The aim is to find, among 9 crystals of space group Pmm2, one with a minimum optical phonon frequency of 49.01 cm⁻¹ within 3.00 cm⁻¹. Candidates are calculated one after the other with PET-OMat-S in UPET. Values of the bulk modulus for all candidates were available from earlier calculations and are collected below.

```
candidate	bulk modulus (GPa)
Cr3Ga2W3	203
Hf3W5N8	335
NbVN2	325
ErZrHf2	82
In4Sb2PN	52
Al2In4As3P3	60
FeNi6Pt	190
MnFeNi5Pd	165
CoNi2Pd	178
```

The choice is guided by earlier results for crystals of space group Pmm2, in which a higher bulk modulus mostly coincides with a higher minimum optical phonon frequency. For the first candidate, CoNi2Pd, the minimum optical phonon frequency comes out as 107.42 cm⁻¹. This is too high, so a crystal with a lower bulk modulus is next: ErZrHf2, with a bulk modulus of 82 GPa. It gives 76.45 cm⁻¹. This lies above the target. With its lower bulk modulus of 52 GPa, In4Sb2PN is calculated next and gives 32.17 cm⁻¹. From a straight line through the two latest results, the target corresponds to a bulk modulus of roughly 63 GPa. Among the remaining crystals, Al2In4As3P3 (60 GPa) is closest. Its result is 44.20 cm⁻¹. For the target of 49.01 cm⁻¹, the computed values and the search rule place the required bulk modulus between 60 GPa and 82 GPa. No remaining candidate has bulk modulus in this range, so the search was stopped after four runs. The nearest value obtained was 44.20 cm⁻¹, for Al2In4As3P3.